The question addressed here is which of 9 crystals that contain titanium reaches a density of states near the Fermi level of 0.401 states/eV per atom, allowing a deviation of 0.010 states/eV per atom. Candidates were calculated singly with r2SCAN+rVV10 in VASP 6.6.1. All calculations start from structures relaxed with PBE.

For every candidate, the mean atomic mass is known beforehand and given below.

| candidate | structure | mean atomic mass (u) |
|---|---|---|
| ZrHfTi2Si4 | Pm | 60 |
| Hf2TiCrN4 | P2/m | 64 |
| YTiAl2O6 | P4/mmm | 29 |
| Ti4O5 | I4/m | 30 |
| TiTaNbC3 | I4mm | 60 |
| TiVW2N2 | Imm2 | 82 |
| HfTiSiGe | Pmm2 | 82 |
| TiNiPt2Si4 | Pm | 76 |
| TiTa3Ru4 | Cmmm | 124 |

The selection is guided by earlier results for crystals that contain titanium: in these, a higher mean atomic mass mostly goes with a higher density of states near the Fermi level.

The search begins with TiTa3Ru4, which gives 0.879 states/eV per atom.

To lower the result, a candidate with a lower mean atomic mass is needed. ZrHfTi2Si4, at 60 u, gives 0.264 states/eV per atom.

Linear estimate from the last two results: a mean atomic mass of about 74 u. The closest remaining candidate is TiNiPt2Si4, at 76 u. It gives 0.523 states/eV per atom.

Linear estimate from the last two points: target at a mean atomic mass of about 68 u. Closest remaining candidate: Hf2TiCrN4, at 64 u. Result: 0.408 states/eV per atom.

This is the crystal that was looked for, and the search concludes after four runs.